At which share of Mg replaced by Li does the maximum gap near the Fermi level of Mg5ZnO6 (Amm2) come to 3.292 eV, within 0.030 eV? We determine this with r2SCAN in VASP 6.6.1. Calculations are possible at 0, 3.33, 5 and 10 % and at no intermediate or further settings.

The first run, at 0 %, gives 2.735 eV. A first result below the target at the outermost setting leaves only one direction open. The search therefore turns to 3.33 % and finds 2.949 eV.

Drawing a straight line through the last two results, we expect the target at about 8.7 %. The nearest setting, 10 %, yields 3.291 eV. The value falls within the tolerance, and the search concludes here.